We want to find the share of Sc replaced by In at which the lattice parameter b of Sc5AlN6 (P2/m) comes to 3.2217 Å, to within 0.0030 Å, using r2SCAN calculations in VASP. The calculations can be done at 0, 40, 60, 80 and 100 % and at no other settings.

Our first calculation was done at 60 %. It gives 3.2069 Å.

Too low, and with one run we do not know in which direction to change the setting. The second run, at 100 %, gives 3.2293 Å.

Taking a straight line through the last two runs, we expect the target near 86 %. The run at 80 %, the nearest setting available, gives 3.2229 Å.

That meets the target of 3.2217 Å within the tolerance, which ends the search after three runs.